Finding the pressure at which the mean nearest-neighbour distance of InBi3S6 (R3m) is 2.708 Å, within 0.001 Å, took several r2SCAN+D3(BJ) calculations in VASP, which I describe below. Bear in mind that the calculations can be set up at 0, 0.5, 1 and 1.5 GPa and at no other settings.

At 0.5 GPa, the first calculation came out at 2.713 Å. Since the value was too high and pressure usually brings the atoms closer together, the sensible next step was 1.5 GPa. It gave 2.704 Å.

A linear estimate from the last two runs gives roughly 1.06 GPa, and since 1 GPa is the nearest available setting, I ran that and obtained 2.708 Å. Since this lies within the tolerance, the search was complete after three runs.